Screening films that contain arsenic for a wanted electron affinity

We look among 12 films that contain arsenic for an electron affinity of 4.318 eV within 0.050 eV, calculating one candidate after another with LDA in CP2K 2026.2. Structures: relaxed with PBEsol before these calculations. Known band gaps of the candidates, from earlier calculations:

```
candidate	crystal structure	film	band gap (eV)
AlGa2SbAs2(11-20)	P3m1	4.1 Å	1.5
AlGa2As2P(11-20)	P3m1	7.9 Å	1.0
Al2In2AsN3(010)	Cm	5.3 Å	0.5
Al2GaIn3As3P3(010)	Cm	6.1 Å	0.4
Ga5InAs6(010)	Cm	18.2 Å	0.6
Ga2AsP(001)	C2/m	6.7 Å	0.6
GaIn2As2P(11-20)	P3m1	6.2 Å	0.4
Al5InAs3P3(010)	Cm	12.0 Å	1.0
Ga5As2P3(11-20)	R3m	5.9 Å	0.2
GaInSbAs(11-20)	P3m1	8.6 Å	1.0
Ga3AlAs4(11-20)	R3m	6.0 Å	0.2
InAs(10-10)	wurtzite	3.7 Å	1.3
```

In earlier results for films that contain arsenic, band gaps and electron affinities mostly move in opposite directions, a larger band gap going with a smaller electron affinity. This guides the choice.

Start with GaIn2As2P(11-20): 4.788 eV.

Too high, hence AlGa2As2P(11-20), with band gap 1.0 eV, which is larger. It gives 4.249 eV.

The result is too low. Ga5InAs6(010), with the smaller band gap of 0.6 eV, follows and gives 4.337 eV.

So this crystal is the one sought.